The aim was a maximum zone-centre phonon frequency without LO shift of 1895.05 cm⁻¹ for LiAlH4 (P-43m), within 1.00 cm⁻¹, by varying the biaxial strain in the (110) plane. Calculations used PBEsol in VASP. Only -0.75, 0, +0.75 and +1.5 % are available as settings for the runs.

At 0 %, the result is 1892.14 cm⁻¹.

This is too low. To find the direction, we made a second run at +0.75 %, which gives 1884.44 cm⁻¹.

The value moved away from the target. The next run, at -0.75 % on the other side, gives 1897.16 cm⁻¹.

No available setting reaches 1895.05 cm⁻¹ within the tolerance. The two neighbouring settings -0.75 % and 0 % give results on either side of it. Of these, -0.75 % is closer, with 1897.16 cm⁻¹. Linear interpolation places the target at about -0.43 %.